This search identifies, among 12 cadmium-doped crystals, a crystal whose change in volume per atom equals 1.806 % within 0.100 %, calculating one candidate at a time (PET-OMat-S, UPET).

Previously calculated distances to the site's neighbours of the candidates are given below.

```
candidate   crystal structure                                                             defect  mean distance to neighbours (Å)
CoSi2                fluorite                                         Cd-doped, cell of 48 atoms                            2.618
Cu3AuSn4                 C2/m                                         Cd-doped, cell of 32 atoms                            2.903
SnO2                     Pbcn                                         Cd-doped, cell of 24 atoms                            2.235
AlGa3As2P2                 Cm                                         Cd-doped, cell of 32 atoms                            2.591
AlInCu2O4               P-3m1                                         Cd-doped, cell of 32 atoms                            2.102
In                        bcc                                         Cd-doped, cell of 32 atoms                            3.236
Zr3Ag                  P4/mmm  Cd-doped, −1% biaxial strain in the (001) plane, cell of 32 atoms                            3.115
LiMgVO4                  Cmcm                                         Cd-doped, cell of 28 atoms                            2.231
GaInSbP                   R3m                                         Cd-doped, cell of 28 atoms                            2.727
KZn2BBr2O3                R32                                         Cd-doped, cell of 63 atoms                            2.195
NbN                   WC type                                         Cd-doped, cell of 36 atoms                            2.374
ScAlO3                    R3c                                         Cd-doped, cell of 40 atoms                            2.245
```

The choice is guided by earlier results for cadmium-doped crystals: those with a larger distance to the site's neighbours mostly have a smaller change in volume per atom.

1. The calculation begins with Cd-doped GaInSbP and yields 0.157 %.
2. The result falls short of the target. Next is Cd-doped NbN, with a smaller distance to the site's neighbours of 2.374 Å, which yields 0.995 %.
3. The value is too low. Cd-doped KZn2BBr2O3, with a smaller distance to the site's neighbours (2.195 Å), gives 1.044 %.
4. This is too low, so a crystal with a smaller distance to the site's neighbours follows: Cd-doped AlInCu2O4 (2.102 Å), giving 1.817 %.

The search stops here: this is the crystal sought.